Which of 14 films with (11-20) faces has an ionisation energy of 5.77 eV, within 0.10 eV? The ionisation energy is calculated with HSE06@PBE in GPAW, one candidate at a time. The crystal structures come from an earlier relaxation with r2SCAN.

Known values of band gap from earlier calculations:

```
candidate         crystal structure    film  band gap (eV)
NaYS2(11-20)                   R-3m   4.0 Å           4.14
HgPbS2(11-20)                   R3m   4.1 Å           2.73
KClO3(11-20)                    R3m  17.1 Å           6.65
CsClO3(11-20)                   R3m  12.7 Å           6.61
AlBPN(11-20)                   P3m1   9.5 Å           2.41
MgSe(11-20)                wurtzite  10.6 Å           3.73
MgGeN2(11-20)                   R3m   6.4 Å           2.17
Zn2CdSeS2(11-20)               P3m1   3.9 Å           3.45
Al2GaAs2P(11-20)               P3m1   4.0 Å           2.69
NaTaN2(11-20)                  R-3m   6.2 Å           2.67
Rb2PdC2(11-20)                P-3m1  10.7 Å           2.01
AlGa2Sb3(11-20)                P3m1   4.4 Å           1.70
MgCdS2(11-20)                  P3m1  10.2 Å           3.32
Mg4Se3S(11-20)                P-6m2   8.9 Å           3.16
```

For films with (11-20) faces, earlier results link a larger band gap to a higher ionisation energy in most cases, which guides the choice of candidate.

The first candidate is KClO3(11-20), with an ionisation energy of 7.41 eV. The value is too high, so NaYS2(11-20) is tried next for its smaller band gap of 4.14 eV. It gives 6.29 eV. Linear estimate from the last two results: a band gap of about 2.97 eV. Next is Mg4Se3S(11-20), nearest at 3.16 eV, giving 6.05 eV. Through the last two results, a straight line meets the target near a band gap of 2.02 eV. Rb2PdC2(11-20), with 2.01 eV, is closest of those left and gives 3.19 eV. The value is too low, so HgPbS2(11-20) is tried next for its larger band gap of 2.73 eV. It gives 5.74 eV. This is the crystal that was looked for, and the search ends.